CsSnI3 (cubic perovskite): finding the share of Sn replaced by Pb that gives a target density

The question addressed by these PBEsol calculations in VASP is at which share of Sn replaced by Pb the density of CsSnI3 (cubic perovskite) equals 4.489 g/cm³, within a tolerance of 0.020 g/cm³. Only the settings 0, 25, 50, 75 and 100 % were available for the runs.

We start at 75 %, where the calculation yields 4.783 g/cm³. The result exceeds the target, and one run is not enough to tell which way to go. At 100 %, the second run yields 4.875 g/cm³. Since the change was in the wrong direction, the next calculation goes to the other side, to 50 %, and gives 4.690 g/cm³. The last step went in the right direction but not far enough, so the next run is at 0 %, further on. It gives 4.492 g/cm³. That value is close enough to the target of 4.489 g/cm³, and no further runs are needed.